**Protocol: the biaxial strain in the (0001) plane needed for a target mean nearest-neighbour distance of Nd2O3 (P-3m1)**

The question is at which biaxial strain in the (0001) plane the mean nearest-neighbour distance of Nd2O3 (P-3m1) reaches 2.3379 Å, within 0.0010 Å. I answer it with PBEsol calculations in VASP. The protocol allows runs at 0, +0.5, +1 and +1.5 % and at no other settings.

I start at 0 %. The result is 2.3305 Å. The last run left the value too low. Given that stretching a crystal usually moves its atoms apart, the next setting should be +1 %. With it I get 2.3448 Å. I estimate the target at about +0.52 % with a straight line through the previous two runs. Running at +0.5 %, the nearest setting, I obtain 2.3376 Å. With this the target is met, and I close the search after three runs.